## Searching films with (100) faces for one with a wanted ionisation energy

You wanted to know which of the 9 films with (100) faces has an ionisation energy of 4.523 eV, within 0.070 eV. Since the ionisation energy has to be calculated for one candidate at a time, I ran them one after another with PBE in Quantum ESPRESSO 7.5.

Each candidate's band gap was already available from earlier calculations, and the table below lists them.

\begin{tabular}{lrrr}
\hline
candidate & crystal structure & film & band gap (eV) \\
\hline
SnPb4SeS4(100) & I4mm & 6.4 Å & 0.5 \\
Mg5ZnO6(100) & C2/m & 12.8 Å & 3.1 \\
AgInTe2(100) & P-42\_1m & 7.3 Å & 0.7 \\
Ga3Sb2P(100) & I-4m2 & 8.5 Å & 0.3 \\
CsClO3(100) & Pmn2\_1 & 9.8 Å & 5.1 \\
In5AsP4(100) & I-4m2 & 6.4 Å & 0.6 \\
HgWTeO6(100) & P-42\_1m & 5.3 Å & 3.0 \\
SiSn(100) & Pmm2 & 10.7 Å, H-capped & 0.8 \\
SiGe2(100) & I-4m2 & 4.0 Å, H-capped & 2.0 \\
\hline
\end{tabular}

In earlier results for films with (100) faces, the ones with a larger band gap mostly have a higher ionisation energy too, so I picked candidates with that in mind. I started with CsClO3(100), whose ionisation energy came out at 6.226 eV. That is too high, so next I took a crystal with a smaller band gap: HgWTeO6(100), whose band gap is 3.0 eV. It gave 7.326 eV. The result for HgWTeO6(100) moved away from the target, against the rule of thumb, so the band gap is clearly not all that counts. I carried on with the search from there. To bring the value down, the next candidate needed a smaller band gap, so I took Ga3Sb2P(100) (0.3 eV), which gave 4.546 eV. That makes this crystal the one being looked for, and the search stops here.